**Finding a crystal with a given volume per atom among crystals of two elements**

Which of 11 crystals of two elements has a volume per atom of 17.74 Å³, within 1.00 Å³? The volume per atom is calculated for one candidate at a time with PBE in the unnamed plane-wave code. The candidates and their known mean atomic masses:

| candidate | mean atomic mass (u) |
|---|---|
| Sb3S2 (P4/mmm) | 86 |
| Mg3Se (P4/mmm) | 38 |
| Be3S2 (R-3m) | 18 |
| Si5P (Cmmm) | 29 |
| As3I (P4/mmm) | 88 |
| Ba8H (Fm-3m) | 122 |
| KOs3 (Fm-3m) | 152 |
| MgI (zinc blende) | 76 |
| Cd2C3 (R-3m) | 52 |
| BP2 (P6/mmm) | 24 |
| Si2Br (P3_121) | 45 |

Earlier calculations on crystals of two elements show mean atomic masses and volumes per atom rising mostly together: a higher mean atomic mass tends to come with a larger volume per atom. The search relies on this. Mg3Se is calculated first and gives 25.68 Å³. The result lies above the target. A crystal with a lower mean atomic mass comes next, Be3S2 (18 u), and gives 12.44 Å³. By a linear estimate, the target corresponds to a mean atomic mass of about 26 u. The next candidate is BP2, nearest at 24 u, which gives 11.88 Å³. The rule of thumb fails for BP2, whose result is further from the target. Since the mean atomic mass does not tell the whole story, the search continues. To raise the value, the next choice has a higher mean atomic mass: Si5P, with 29 u, giving 17.90 Å³. With this result, the crystal fits the target of 17.74 Å³, and no further candidates are needed. The search took four runs.